# Screening of crystals of space group I-4m2 for a target minimum direct gap

The task is to identify which of 13 crystals of space group I-4m2 has a minimum direct gap of 0.663 eV within 0.100 eV. Candidates are calculated one after another with HSE06, using VASP 6.6.1. The structures used here were obtained from a previous relaxation with PBEsol. The following table gives the known mean atomic mass of each candidate.

```
candidate	mean atomic mass (u)
Cd2HgTe2Se	126.60
Cd3Te2Se	111.90
Ga2InP3	57.86
ZnCd2Se3	87.85
Be4CdS5	30.88
SiGe	50.36
In2BAs2P	70.21
Cu2AgCl3	56.89
HfSi2SnO8	40.11
Ga2InSb3	103.26
Al3As2P	43.63
Al2In3P5	55.33
Zn5SeS4	53.41
```

For crystals of space group I-4m2, a higher mean atomic mass has been found in earlier results to go mostly with a smaller minimum direct gap, and the selection was guided accordingly.

The calculation for Cu2AgCl3, chosen as the first candidate, gives 2.068 eV.

Since the value is too high, the search moves to a higher mean atomic mass. For Ga2InSb3, with 103.26 u, 0.583 eV is obtained.

This crystal is thus the one sought, and no further candidates were calculated. In total, two runs were made.